## Finding the strain along [001] under uniaxial stress at which Mg3BN3 (P4/mmm) reaches a wanted mean nearest-neighbour distance

Using VASP 6.6.1 with PBEsol, we search for the strain along [001] under uniaxial stress at which the mean nearest-neighbour distance of Mg3BN3 (P4/mmm) equals 1.7632 Å, allowing 0.0006 Å. Runs can be performed at 0, +0.5, +1 and +1.5 %, but not at any intermediate setting.

At 0 %, the first result is 1.7556 Å.

Given that stretching a crystal usually moves its atoms apart, we step from a result that is too low to +1 %. There we find 1.7636 Å. This lies within the tolerance, which completes the search.